### The search for a specified maximum atomic spin moment among crystals that contain nickel

Using r2SCAN in VASP, we calculate the maximum atomic spin moment of one candidate after another from 13 crystals that contain nickel until one comes within 0.10 μB of 1.63 μB.

Each candidate's mean nearest-neighbour distance, known from earlier work of this kind, is given in the table that follows.

| candidate | structure | mean nearest-neighbour distance (Å) |
|---|---|---|
| FeNi3 | Fm-3m | 2.4189 |
| NiBiO3 | R3m | 1.9759 |
| CoNi2Pt3Si3 | I-4m2 | 2.3953 |
| NiSnO3 | R3c | 2.0381 |
| ScNi3 | Cu3Au type | 2.6013 |
| Dy2NiIr | Heusler | 2.9252 |
| CoNi2 | CdI2 type | 2.4540 |
| Ni4Cu5Pt | P4/mmm | 2.4491 |
| Fe12CoNiPt2 | I4/mmm | 2.4941 |
| Mn4In5Ni | P4/mmm | 2.8663 |
| CoNiCuIr | P3m1 | 2.4932 |
| FeCo3Ni | R3m | 2.4800 |
| BaNi4O8 | R-3m | 1.9490 |

For crystals that contain nickel, previous results indicate that the maximum atomic spin moment is mostly larger where the mean nearest-neighbour distance is larger. The search makes use of this when choosing the next crystal.

The first candidate is CoNi2, whose maximum atomic spin moment comes out as 1.91 μB. The result is above the target. We therefore move to a smaller mean nearest-neighbour distance and take FeNi3 (2.4189 Å), which gives 3.10 μB. Contrary to the rule of thumb, FeNi3 takes us further from the target. Clearly mean nearest-neighbour distance is not the only factor, and we continue. Since the value exceeds the target, the next candidate should have a smaller mean nearest-neighbour distance. This is NiSnO3, at 2.0381 Å, which yields 1.62 μB. Since this agrees with 1.63 μB, the crystal sought has been found, after three runs.